This search goes through 9 crystals that contain indium for a shear modulus of 28.16 GPa, within 1.00 GPa. PET-OMAD-S calculations in UPET 0.3.1 treat one candidate at a time. Each candidate's volume per atom is already known from earlier calculations, as listed below.

| candidate | structure | volume per atom (Å³) |
|---|---|---|
| Mg2Al3InS8 | R-3m | 19.5 |
| AlGa2In2Sb5 | R3m | 31.0 |
| InAg2Au | P3m1 | 18.1 |
| Al3In2Sb2N3 | Cm | 18.4 |
| GaIn2Sb2As | Imm2 | 30.3 |
| AlInAs2 | R3m | 25.5 |
| TiIn | P4/mmm | 18.4 |
| AlGa2In2N5 | I-4m2 | 12.7 |
| InAg | P6/mmm | 22.1 |

Earlier results for crystals that contain indium show that those with a larger volume per atom mostly have a lower shear modulus. This guides the choice of candidate.

1. The first candidate is GaIn2Sb2As, with a shear modulus of 21.43 GPa.
2. Too low. Next comes AlInAs2, with a smaller volume per atom of 25.5 Å³. Result: 28.68 GPa.

That matches 28.16 GPa within the tolerance. The search stops after two runs.